Calculations with PBE in Quantum ESPRESSO 7.5 are used to determine the strain along [0001] under uniaxial stress at which the transverse strain of Hf3N2 (R-3m) equals -0.25 %, within 0.05 %. Calculations are available only at the following settings: -2, -1, +1 and +2 %.

At -1 %, the first run yields 0.25 %. It is known that a crystal that is stretched in one direction usually shrinks across it. As the value was too high, the search moved to +1 %, and the result was -0.24 %. This meets the target within the tolerance. In total, two runs were needed.